This section locates the biaxial strain in the (11-20) plane at which the calculated volume per atom of Ir3Ru4Re (P3m1) equals 13.567 Å³, within 0.020 Å³. All runs use PBEsol in VASP. Runs can be carried out only at -3, -2, -1 and 0 %, with no intermediate settings.

A first calculation at 0 % returns 13.759 Å³.

The value obtained so far is too high. It is known that stretching a crystal usually gives it more volume, so the search moves to -2 % and obtains 13.412 Å³.

Drawing a straight line through the last two results points to about -1.1 %. The run at -1 %, closest to this, gives 13.579 Å³.

The search ends at -1 %, where the result of 13.579 Å³ matches 13.567 Å³ within tolerance, after three runs.